# A search through crystals of space group C2/m that contain oxygen for a wanted mean nearest-neighbour distance

Which of 13 crystals of space group C2/m that contain oxygen has a mean nearest-neighbour distance of 1.99 Å, within 0.02 Å? To answer this, the mean nearest-neighbour distance was calculated one candidate at a time using PBEsol in GPAW 26.7.0. Since the mean atomic mass is already available for every candidate, it is given in the following table.

```
candidate	mean atomic mass (u)
Ba2CaB2O6	39.30
HfSi3O8	32.56
HfSiSn2O8	47.67
TiO	31.93
Ge2OF5	32.03
MgSiO3	20.08
ScAlBi2O6	58.59
AlRuBi2O6	64.20
Y4BiAsO4	70.35
K2BaSnO4	49.78
HfTiGe2O8	41.63
HfSn3O8	55.22
MgV2O6	24.69
```

Since earlier results for crystals of space group C2/m that contain oxygen show that a higher mean atomic mass generally comes with a larger mean nearest-neighbour distance, this was used as a guide in the search. The first candidate is MgSiO3, whose mean nearest-neighbour distance comes out as 1.71 Å. The result is too low, which points to a higher mean atomic mass. The next candidate is therefore Ba2CaB2O6, with a mean atomic mass of 39.30 u, and it gives 1.72 Å. As this is too low, a crystal with a higher mean atomic mass was needed, so ScAlBi2O6 (mean atomic mass of 58.59 u) came next and gave 1.99 Å. This value is sufficiently close to the target, so this crystal is the one the search was aiming for.